This study searches for the share of Si replaced by C that brings the density of SiO2 (P3_121) to 2.941 g/cm³, to within 0.040 g/cm³, using PBEsol calculations in VASP 6.6.1. Runs can be performed at 0, 33.3, 66.7 and 100 %, and at no settings in between.

At 100 %, the first calculation gives a value of 3.397 g/cm³. The opening run sat at one end of the available settings, and the value it produced was too high. The remaining candidates all lie on one side, so 33.3 % comes next. Its result is 2.922 g/cm³. This meets the target of 2.941 g/cm³ within the tolerance, so the search stops after two runs.